For Pd (fcc), the mean nearest-neighbour distance depends on the share of Pd replaced by Co. Using rSCAN in VASP 6.6.1, we search for the share of Pd replaced by Co that gives 2.6153 Å, within 0.0200 Å. Consider only 0, 25, 50, 75 and 100 %, since runs at any other setting are not possible here.

A first calculation at 100 % gives 2.4794 Å. The first value is too low, and it was obtained at an end of the range. Only one direction is left. Setting 75 % gives 2.5664 Å.

Drawing a straight line through the last two results puts the target near 61 %. The closest setting available is 50 %. It gives 2.6418 Å. No available setting meets the tolerance. The target 2.6153 Å falls between the results for 50 % and 75 %, which are adjacent settings. The closest result is 2.6418 Å, at 50 %. A straight line between the two results gives about 59 % for the target.